**Which pressure gives Mo5SiB2 (I4/mcm) the wanted change in volume per atom**

Search over the pressure for Mo5SiB2 (I4/mcm), target change in volume per atom -5.06 %, tolerance 0.20 %. Method PET-OMat-S, program UPET 0.3.1. Runs can be set up at 5, 10, 15 and 20 GPa. Intermediate settings are not possible.

Initial setting 20 GPa. Result: -6.44 %. The starting setting was the end of the available range, and its value was too low. The search can move in one direction only. Next: 10 GPa, giving -3.52 %. The last two runs, joined by a straight line, put the target near 15.3 GPa. At 15 GPa, the nearest setting, the result is -5.04 %. The target was -5.06 %, and this result is within tolerance. Done.